The target is a band gap of 2.97 eV for YScGa2O6 (P-3m1), with a tolerance of 0.02 eV. We vary the biaxial strain in the (10-10) plane and compute each setting with revTPSS in VASP 6.6.1. Before these calculations, we relax the crystal structures with r2SCAN. We restrict the calculations to the settings -3, -1.5, 0, +1.5 and +3 %, since the setup admits no others.

Starting at 0 %, we find 2.77 eV. This is too low, and one run does not show which way to go, so we make a second run at +1.5 %. It gives 2.64 eV. Drawing a straight line through the last two results, we expect the target at about −2.3 %. The run at −3 %, the nearest setting, yields 2.97 eV. This lies within the tolerance, and the search ends after three runs.

We collect every run from the steps above in the following table, in the order of execution.

```
strain (%)  band gap (eV)
0                    2.77
1.5                  2.64
−3                   2.97
```